Finding the biaxial strain in the (001) plane at which K2NaCl3 (I4/mmm) attains a chosen density

This section concerns the biaxial strain in the (001) plane needed for the density of K2NaCl3 (I4/mmm) to reach 2.133 g/cm³, within a tolerance of 0.006 g/cm³. I ran PBE+D3(BJ) calculations in VASP 6.6.1 at successive settings. Calculations can be carried out only at the following settings: -3, -2, -1 and 0 %.

I started the search at 0 %, which gave 2.055 g/cm³.

The value obtained so far was too low. Since stretching a crystal usually lowers its density, I chose −2 % as the next setting, which gave 2.129 g/cm³.

The result agrees with the target within the tolerance, and the search was complete after two runs.